## Choosing from crystals that contain phosphorus by density

The question is which of 9 crystals that contain phosphorus has a density of 5.08 g/cm³, within 0.08 g/cm³. The density is calculated with PET-MAD-S 1.6 in UPET 0.3.1, one candidate at a time.

Each candidate's mean atomic mass is known beforehand and listed here.

```
candidate,mean atomic mass (u)
AlGa3AsP3 (P3m1),50.5
Al3InSb2P2 (Pmm2),62.7
AlGa2AsP2 (Imm2),50.5
Al4Ga2AsP5 (Cm),39.8
Ca3PCl3 (Pm-3m),36.8
GaBSbP (P3m1),58.3
In3SbPN (P3m1),85.2
AlIn3P2N2 (Ima2),57.7
NbPF (Cmmm),47.6
```

Earlier results for crystals that contain phosphorus show that those with a higher mean atomic mass mostly have a higher density. I used this to choose the candidates. In3SbPN comes first. The calculation gives 5.75 g/cm³. The value is too high, so a lower mean atomic mass is needed. GaBSbP, at 58.3 u, gives 5.05 g/cm³. This crystal is the one being sought, so the search ends after two runs.